Goal: a mean nearest-neighbour distance of 2.0913 Å for Sr2HfTiO6 (Pmm2), within 0.0006 Å, by tuning the strain along [010] under uniaxial stress. Calculations: PBEsol in VASP. For this, I am restricted to runs at -1, 0, +1 and +2 %.

Starting at 0 %, I get 2.0870 Å.

So far the result is too low. I know that stretching a crystal usually moves its atoms apart, so the next setting to try was +1 %. It gave 2.0912 Å.

That matches 2.0913 Å within tolerance. Done.